Matching a target electron affinity within a set of sheets that contain bromine

Which of 8 sheets that contain bromine has an electron affinity of 2.300 eV, within 0.080 eV? To find out, we calculate the electron affinity for one candidate after another with PBE in VASP 6.6.1. Earlier calculations already give the band gap of each candidate, as listed in the table below.

\begin{tabular}{lr}
\hline
candidate & band gap (eV) \\
\hline
Pb3Br4Cl2 & 2.84 \\
Zn2Br3Cl & 3.51 \\
MnBr2 & 1.59 \\
H3BrO & 5.23 \\
Cd2Br3Cl & 3.26 \\
ZnHgBr4 & 2.09 \\
Mg2Br3Cl & 4.83 \\
Hg2Br3Cl & 2.96 \\
\hline
\end{tabular}

Earlier results for sheets that contain bromine show that those with a larger band gap mostly have a smaller electron affinity, and this guides which candidate to try next. The search begins with Hg2Br3Cl, at 4.338 eV. Because the result is too high, we choose H3BrO next, whose band gap of 5.23 eV is larger. Its value is 2.258 eV. That matches the target of 2.300 eV closely enough, and this crystal is the one the search was after.